## Screening sheets that contain chlorine for a target ionisation energy

This brief records a search among 11 sheets that contain chlorine for an ionisation energy of 6.569 eV (tolerance 0.100 eV). Each candidate is calculated in turn with VASP at the r2SCAN level. The crystal structures had been relaxed beforehand with PBEsol. The table below lists the band gap of each candidate, taken from previous calculations.

| candidate | band gap (eV) |
|---|---|
| CdGeBr4Cl2 | 2.22 |
| MnCdCl4 | 3.13 |
| CuCl2 | 0.80 |
| NiCl2O8 | 3.05 |
| BiSbCl6 | 3.18 |
| FeClO | 0.41 |
| CdGeCl6 | 3.15 |
| Sb2PICl2 | 1.20 |
| TiCrCl6 | 0.35 |
| Zr3Cl4F2 | 1.35 |
| CdGeBr2Cl4 | 2.64 |

For sheets that contain chlorine, previous results indicate that the ionisation energy is mostly higher where the band gap is larger. The choice of candidates is guided accordingly. Zr3Cl4F2 is calculated first. Its ionisation energy is 4.195 eV. Being too low, the last result points to a larger band gap. CdGeCl6, with 3.15 eV, is calculated next and gives 8.052 eV. On a linear estimate from the last two results, a band gap of roughly 2.46 eV is required. The nearest remaining candidate is CdGeBr2Cl4, at 2.64 eV, which yields 7.689 eV. The last value being too high, CdGeBr4Cl2 follows, with a smaller band gap of 2.22 eV. It returns 7.419 eV. For the target of 6.569 eV, the band gap should lie between 1.35 eV and 2.22 eV, according to the results obtained and the rule applied throughout the search. No untried candidate falls within that window, and the search therefore ends here without a result. The closest value, 7.419 eV, was found for CdGeBr4Cl2.